For AlNi (CsCl type), I searched for the strain along [110] under uniaxial stress that gives a transverse strain of 0.38 % within 0.07 %, using calculations with EAM in LAMMPS 22 Jul 2025. Runs were possible only at -2, -1, +1 and +2 %, so I had to choose from these values.

For a starting point I chose +1 %. This gave -0.30 %.

The value so far was too low. Since a crystal that is stretched in one direction usually shrinks across it, I moved to -1 %, which gave 0.36 %.

Because this result is within the tolerance of the target, I did not need any further runs.